The question is at which biaxial strain in the (100) plane the density of Nb4AsP3 (Cm) reaches 6.88 g/cm³, within 0.01 g/cm³. I answer it with PBE calculations in VASP. For this check, calculations are possible at -0.8, 0, +0.8 and +1.6 % only, and I cannot add intermediate settings.

A first calculation at 0 % yields 6.83 g/cm³. Status: the value is too low. From physics, stretching a crystal usually lowers its density. I therefore ran -0.8 % next, which returned 6.89 g/cm³. That meets the target within tolerance. I ended the search after two runs. If I interpolate between the runs, 6.88 g/cm³ itself would fall at about -0.667 %.